At which biaxial strain in the (001) plane does Ca2In (Pnma) reach an in-plane stress of 0.76 GPa, within 0.10 GPa? This is determined by calculations with PBEsol in CP2K 2026.2. Runs exist for -2, -1, +1 and +2 % only. Other settings are not covered.

At +1 %, the first calculation yields 0.55 GPa.

Value so far: too low. Physically, more stretching needs more tensile stress. The search therefore moves to +2 %, with the result 1.08 GPa.

The target 0.76 GPa is bracketed but not met. The results for +1 % and +2 %, two neighbouring settings, both miss the tolerance. +1 % is the closer of the two, with 0.55 GPa. A linear fit through both results meets 0.76 GPa at about +1.4 %.